Runs with PBE in VASP determine at which pressure the lattice parameter b of CuAg2Sn (Pmm2) equals 5.6851 Å, within 0.0200 Å. The search is limited to the settings 0, 5, 10, 15 and 20 GPa.

Starting at 0 GPa, the calculation gives 5.9875 Å. Because pressure usually shortens the lattice parameters, a result that is too high points to 10 GPa as the next setting. That run gives 5.8007 Å. A linear estimate from the last two runs puts the target near 16.2 GPa. We run at 15 GPa, the closest available setting, and obtain 5.7367 Å. A straight line through the two latest results meets the target near 19.0 GPa, so the next run uses 20 GPa and returns 5.6820 Å. The search ends at 20 GPa with 5.6820 Å, close enough to 5.6851 Å, after four runs.

The following table collects every run from this report in the order of execution.

| pressure (GPa) | b (Å) |
|---|---|
| 0 | 5.9875 |
| 10 | 5.8007 |
| 15 | 5.7367 |
| 20 | 5.6820 |